For WS2 (P6_3/mmc), we looked for the number of layers at which the band gap was 1.88 eV, give or take 0.04 eV. We ran LDA in FLEUR MaX-R8.1 at one setting after another. As a first step, done beforehand, the crystal structures had been relaxed with rev-vdW-DF2. We restricted ourselves to 1, 2, 3 and 4 layers, because no calculations could be carried out at any other setting.

We started at 4 layers and got 1.08 eV. We had started at one end of the range, and the result there was already too low. Because no setting lay further out on that side, the search could only continue in the other direction. The next run used 3 layers and returned 1.16 eV. That step was in the right direction but too short, so we continued to 1 layer. It gave 1.87 eV. That was close enough, and the search ended here.